Aim of this series: the pressure giving GePb3C2 (P3m1) a volume per atom of 21.326 Å³ within 0.080 Å³, found from runs with LDA in VASP. The runs were limited to 0, 1, 2 and 3 GPa. No other settings were possible.

A first calculation at 0 GPa gave 21.529 Å³. The value so far was too high. Since pressure lowers the volume per atom, the next run used 1 GPa, on the side this pointed to, and gave 21.133 Å³. No setting met the target of 21.326 Å³. The neighbouring settings 0 GPa and 1 GPa bracketed it, but neither result was within the tolerance. The closest was 1 GPa, with 21.133 Å³. A straight line between the two results reached the target at about 0.5 GPa.